Carbon-doped crystals screened for a given change in volume per atom

This page records a search among 11 carbon-doped crystals for a change in volume per atom of -1.52 %, within 0.10 %. Each candidate is calculated in turn with SevenNet-0+D3(BJ) in SevenNet. From earlier calculations, the following values of distance to the site's neighbours are available for the candidates:

```
candidate   crystal structure                     defect  mean distance to neighbours (Å)
ZnGeN2                    R3m  C-doped, cell of 28 atoms                            1.982
Al4GaP5                   R3m  C-doped, cell of 30 atoms                            2.025
Al5GaN6                  P31m  C-doped, cell of 36 atoms                            1.932
AlGa3P2N2                P3m1  C-doped, cell of 32 atoms                            2.035
GaN                  wurtzite  C-doped, cell of 36 atoms                            1.951
YSc5In2N8                 R3m  C-doped, cell of 48 atoms                            2.278
Al2Ga3InN6                 Cm  C-doped, cell of 24 atoms                            2.030
WS2                  P6_3/mmc  C-doped, cell of 24 atoms                            2.095
Y2ScInN4                 P4mm  C-doped, cell of 32 atoms                            2.336
Si5GeN8                    Pm  C-doped, cell of 28 atoms                            1.740
Ge3N4                  P6_3/m  C-doped, cell of 28 atoms                            1.888
```

Previous calculations on carbon-doped crystals mostly show a smaller change in volume per atom for those with a larger distance to the site's neighbours. The search was guided accordingly.

The first candidate is C-doped ZnGeN2, for which -0.17 % is obtained.

The result is above the target. C-doped WS2, whose distance to the site's neighbours is larger (2.095 Å), is calculated next, and -1.51 % is obtained.

The target of -1.52 % is met within the tolerance, so this crystal is the one that was looked for.